# How the pressure changes the density of MgTe (P6_3mc)

In this example we search for a value of the pressure. At that value, the density of MgTe (P6_3mc) should be 3.943 g/cm³, give or take 0.020 g/cm³. We use PET-OMat-S in UPET 0.3.1 for every run. Only the following settings can be chosen for a run: 0, 1.5, 3 and 4.5 GPa.

Our starting point is 0 GPa. There the calculation gives 3.654 g/cm³. The current value is too low. Here the physics helps, since pressure raises the density. The next setting is therefore 1.5 GPa. It gives 3.800 g/cm³.

The last two runs define a straight line. That line hits the target near 3.0 GPa. We run at 3 GPa, the nearest setting, and obtain 3.937 g/cm³. This value lies within the tolerance. The search ends after three runs.